Which of 12 crystals that contain zirconium has an elastic constant C13 of 66.42 GPa, within 3.00 GPa? The elastic constant C13 is calculated for one candidate at a time with SevenNet-l3i5 in SevenNet.

The volume per atom of each candidate is known from earlier calculations. The table lists it.

```
candidate,structure,volume per atom (Å³)
Zr5AuSn3,P6_3/mcm,22.16
ZrNbSiC,R3m,15.14
CsZr2BiO6,P4/mmm,15.02
ZrGe2SnO6,P4/mmm,13.59
Zr2HfNb2N5,I4mm,11.66
BaZr2PbO6,P4/mmm,15.18
Zr3Au4Pb2,P-62m,21.19
Zr3Ti3In2C2,P-4m2,17.28
Zr2NbCN2,I4mm,12.14
Zr3C,P6_322,19.34
Sr2ZrSnO6,P4/mmm,14.36
Zr3Si3N8,R3,11.91
```

For crystals that contain zirconium, earlier results link volume per atom and elastic constant C13. A larger volume per atom usually comes with a lower elastic constant C13. The next candidate is chosen on this basis.

The first calculation, for Sr2ZrSnO6, gives 75.57 GPa. The result lies above the target. Next is BaZr2PbO6, with a larger volume per atom of 15.18 Å³. It gives 79.76 GPa. The rule of thumb fails for BaZr2PbO6, since the result moved away from the target. More than the volume per atom plays a role. The search goes on. With the result too high, Zr3Ti3In2C2 is chosen for its larger volume per atom of 17.28 Å³. It yields 80.15 GPa. The result for Zr3Ti3In2C2 moved away from the target, against the rule of thumb. So the volume per atom is not all that counts. The search goes on. Since the result is too high, Zr3C follows, its volume per atom being larger at 19.34 Å³. It gives 65.24 GPa. Its value meets the target of 66.42 GPa. This is the crystal that was looked for.